### Finding a crystal with a chosen band gap among crystals that contain lithium

The search looks among 10 crystals that contain lithium for one with a band gap of 4.07 eV, to within 0.20 eV. Candidates are calculated one after the other with PBEsol in VASP. Earlier calculations provide the mean nearest-neighbour distance for all candidates, shown in the table.

```
candidate	mean nearest-neighbour distance (Å)
Li3PO4 (Pmn2_1)	1.69
Li2SeC2SN2 (P1)	1.50
LiSbSeO (R3m)	2.47
Li2In2Te3S (C2)	2.56
LiW6Se8 (R-3)	2.53
Li2Nb3TeS6 (Amm2)	2.47
Li2CuBi (Heusler)	2.77
LiNiO2 (C2/m)	1.94
Na3Li3Sb2 (P-6m2)	2.92
KLiMoO4 (Cm)	1.90
```

The choice is guided by a trend seen in earlier results for crystals that contain lithium: those with a larger mean nearest-neighbour distance mostly show a smaller band gap.

The first candidate is Li2CuBi, with a band gap of 0.00 eV. Since the value is too low, the search turns to a smaller mean nearest-neighbour distance, choosing KLiMoO4 (1.90 Å). It gives 4.02 eV. This is the crystal the search was looking for, found after two runs.